**Choice of thickness of a hydrogen-capped film with (110) faces for a target band gap of GeSn (zinc blende)**

Target: a band gap of 0.84 eV for GeSn (zinc blende), within 0.05 eV. The thickness of a hydrogen-capped film with (110) faces is varied, and each run is calculated with r2SCAN+rVV10 in VASP. Structural relaxation preceded these calculations and was done with PBE. Runs can be made at 4.4, 6.6, 8.8 and 11 Å and at no other settings.

At 4.4 Å, the first run yields 1.69 eV. With the value of the first run too high at the extreme setting, the search can proceed in one direction only. It continues with 6.6 Å, giving 1.10 eV. The step was too small. Going further, to 8.8 Å, gives 0.86 eV. The result is within tolerance, which ends the search after three runs.